# Looking through crystals of three elements for a target effective hole mass

We look for a crystal among 13 crystals of three elements whose effective hole mass is 0.7 mₑ, within 0.1 mₑ. The effective hole mass is calculated with PBE, using VASP 6.6.1, for one candidate after the other. Earlier calculations give the minimum direct gap for every candidate, as shown in the following table.

```
candidate,minimum direct gap (eV)
HfGeTe4 (Cmc2_1),0.53
Ga4As3P (Amm2),0.44
YAlO3 (P3m1),2.88
AlBiSe3 (R3c),1.09
GeC2O6 (C2),4.51
MgAl2C2 (P-3m1),2.93
Zn2Al2O5 (P6_3/mmc),1.99
CsNiI3 (P6_3/mmc),0.80
Sc5InN6 (Cm),1.80
Sc3In2N5 (Immm),1.13
NbVO5 (Cm),1.98
Mg2AsF (R3m),1.01
Sc4GaN5 (R-3m),1.36
```

In earlier results for crystals of three elements, the minimum direct gap and the effective hole mass mostly rise together, so a larger minimum direct gap points to a larger effective hole mass. This guides the choice.

1. The first candidate is Ga4As3P, with an effective hole mass of 0.1 mₑ.
2. The value falls short of the target, so we go to a larger minimum direct gap. For Sc4GaN5 (minimum direct gap 1.36 eV), the result is 0.6 mₑ.

Sc4GaN5 gives 0.6 mₑ, close enough to 0.7 mₑ, and the search is complete.